## Picking a candidate from crystals that contain mercury by mean nearest-neighbour distance

This memo tracks a search through 11 crystals that contain mercury for a mean nearest-neighbour distance of 2.62 Å, within 0.01 Å. Each candidate is run separately with Stillinger-Weber in LAMMPS 22 Jul 2025. For reference, the known values of mean atomic mass are:

```
candidate            mean atomic mass (u)
Hg5TeSeS3 (Imm2)                    130.6
Cd3HgTe2Se2 (P3m1)                  118.9
Hg2SeS (P6_3mc)                     128.1
Hg4Te3Se (Cm)                       158.0
HgTe (P6_3mc)                       164.1
Zn3Cd8HgSe10S2 (P1)                  89.6
CdHg4Te4Se (R3m)                    150.4
HgCdSe2 (Pmn2_1)                    117.7
ZnCd2HgS4 (Pm)                       77.4
Zn5HgTe4Se2 (P3m1)                   99.7
CdHg4Se5 (R3m)                      131.0
```

Among crystals that contain mercury, those with a higher mean atomic mass mostly have a larger mean nearest-neighbour distance as well, judging by earlier results. That shapes which candidate we try.

1. Our first run is on Hg2SeS, which gives 2.56 Å.
2. Below target, so on to CdHg4Te4Se, where the mean atomic mass is higher (150.4 u). It gives 2.75 Å.
3. A straight line through the last two results puts the target at a mean atomic mass of about 135.1 u. Of the crystals left, CdHg4Se5 comes nearest, at 131.0 u, and it gives 2.63 Å.

So this is the one, and the search ends here.